Screening crystals that contain germanium for a target density

Sought here is a crystal among 14 crystals that contain germanium with a density of 11.42 g/cm³, within 0.30 g/cm³. Values come from PBE in Quantum ESPRESSO, one candidate at a time.

For guidance, the known mean atomic mass of each candidate appears in the following table.

| candidate | mean atomic mass (u) |
|---|---|
| ZnGeO2 (R-3m) | 42.50 |
| SiGeO4 (F-43m) | 27.45 |
| Ti2GeO6 (C2) | 29.37 |
| Hf2GeO6 (Immm) | 58.40 |
| Si4Ge5Sn (R3m) | 59.42 |
| LiAlSiGeO6 (C2) | 23.06 |
| Si3GePb4C8 (I-4m2) | 67.61 |
| Si3Ge5 (P-43m) | 55.93 |
| Pd6Si2Ge (P-62m) | 85.26 |
| Pd4SiGe (P-6) | 87.73 |
| Ti8Si5Ge3 (C2/m) | 46.33 |
| TiGe3O8 (C2/m) | 32.81 |
| PdPt3Si3Ge (Pm) | 106.07 |
| Ca2ZnGe (Fmmm) | 54.54 |

Guiding the choice is a trend from earlier results for crystals that contain germanium: those with a higher mean atomic mass mostly have a higher density.

A first calculation, for Pd6Si2Ge, returns 9.56 g/cm³. Too low. Turning to a higher mean atomic mass, the next candidate is PdPt3Si3Ge (106.07 u), which gives 11.26 g/cm³. With a result matching 11.42 g/cm³, this crystal is the one looked for. It took two runs.